Searching crystals of space group R3 for a target formation energy

Among 14 crystals of space group R3, the aim is to find one whose formation energy equals −1.798 eV/atom to within 0.080 eV/atom. Candidates are calculated one after another with SevenNet-l3i5 in SevenNet 0.13.0. Earlier calculations provide the mean nearest-neighbour distance for all candidates. These values are collected below.

```
candidate	mean nearest-neighbour distance (Å)
Co4Si3Ge	2.34
LaYScAlO6	2.03
MgZnGeSnO6	1.97
AlIn5N6	2.06
Li2NbVS6	2.31
Ni6IrRuSi6Ge2	2.35
ZnCuSn2O6	2.06
ScAlIn2O6	2.01
TiCd2SnO6	2.05
Hf3Si3N8	1.82
YAlIn2O6	2.03
Ti2Al9NiPt3	2.55
Li2NbAsO6	1.92
LiBiO3	2.07
```

Within crystals of space group R3, earlier results link a larger mean nearest-neighbour distance to a higher formation energy in most cases. The candidates are chosen accordingly.

The first candidate is LiBiO3, with a formation energy of −1.102 eV/atom.

Because the result is too high, Li2NbAsO6 is calculated next. Its mean nearest-neighbour distance of 1.92 Å is smaller, and it yields −1.964 eV/atom.

The last two results, joined by a straight line, point to a mean nearest-neighbour distance of about 1.95 Å. MgZnGeSnO6, with 1.97 Å, is the closest remaining candidate and gives −1.814 eV/atom.

This crystal fulfils the condition, which concludes the search.